At which share of O replaced by S does the maximum zone-centre vibration frequency of AlWO4 (Cmmm) come to 614.46 cm⁻¹, within 50.00 cm⁻¹? This is determined with PBEsol in the unnamed plane-wave code. Calculations are available for 0, 12.5, 62.5 and 100 % only.

The first calculation, at 62.5 %, results in 715.47 cm⁻¹. With the value too high and only one run available, the direction is unknown. A second run is therefore made at 0 %, giving 868.61 cm⁻¹. The change moved the value away from the target. A run on the other side, at 100 %, gives 465.36 cm⁻¹. The search ends without a match. Between the adjacent settings 62.5 % and 100 % the target of 614.46 cm⁻¹ is crossed, but both results are outside the tolerance. The nearest is 62.5 % with 715.47 cm⁻¹, and interpolation suggests about 78 %.